We search among 11 crystals that contain indium for one with a Debye temperature of 522.22 K within 8.00 K, computing one candidate after the other with MACE-MPA-0 in MACE.

For each candidate, the mean atomic mass is already known:

| candidate | structure | mean atomic mass (u) |
|---|---|---|
| Al3InSb2As2 | Amm2 | 73.64 |
| GaIn2As2P | P3m1 | 80.03 |
| AlGa2In2Sb3As2 | Cm | 91.12 |
| AlInCu2O4 | R-3m | 41.61 |
| ScAl2InO6 | Cm | 30.97 |
| In3AsPN | Pm | 77.39 |
| AlIn2As2P | Cm | 72.91 |
| TaInO4 | P2/c | 59.96 |
| In2PbO4 | Cc | 71.55 |
| ZnInNiBi | P3m1 | 111.97 |
| Al2In4B2SbAs7 | Amm2 | 73.82 |

Earlier results for crystals that contain indium show that those with a higher mean atomic mass mostly have a lower Debye temperature. We use this to guide the choice.

1. The first candidate is AlGa2In2Sb3As2, and its Debye temperature comes out as 226.98 K.
2. The result falls short of the target. Next comes ScAl2InO6, whose mean atomic mass is lower at 30.97 u, and it yields 527.14 K.

This meets the target 522.22 K, so this crystal is the one we look for. The search ends after two runs.